**Setting the volume per atom of NbSF2 (P4/mmm) by variation of biaxial strain in the (001) plane**

This entry records a search for the biaxial strain in the (001) plane at which NbSF2 (P4/mmm) has a volume per atom of 18.104 Å³, to within 0.080 Å³. All runs use PBEsol in ABINIT. It should be recorded that runs were possible at -4.5, -3, -1.5 and 0 % and at no other settings.

The series began at 0 %, with a result of 19.218 Å³. Since the value so far is too high and stretching a crystal usually gives it more volume, the search continued with -3 %. This run gave 18.146 Å³. This result falls within the accepted tolerance around the target of 18.104 Å³. No further setting was tested.